Searching crystals of space group Cmcm that contain sulfur for a chosen minimum direct gap

The search is for one of 12 crystals of space group Cmcm that contain sulfur with a minimum direct gap of 2.078 eV, give or take 0.060 eV. Each candidate is calculated in turn with r2SCAN in the unnamed plane-wave code.

We can start from earlier results, which give the following values of formation energy for the candidates.

```
candidate	formation energy (eV/atom)
ThRbCuS3	-1.72
SrPtS2O	-1.18
CaSO4	-2.40
ThCuAgS3	-1.19
ThNaCuS3	-1.62
ThKCuS3	-1.71
BaMgSO	-2.49
KAuS	-0.89
BaCdSO	-1.85
BiPS4	-0.31
BaCaSO	-2.54
BaZnSO	-2.06
```

The choice is guided by a pattern seen earlier in crystals of space group Cmcm that contain sulfur. Those whose formation energy is higher mostly have a smaller minimum direct gap. Our first calculation, for ThNaCuS3, gives 2.200 eV. That is too high, so the next pick has a higher formation energy: ThCuAgS3, at -1.19 eV/atom. It gives 2.089 eV. So this is the crystal we set out to find, and it took two runs to get there.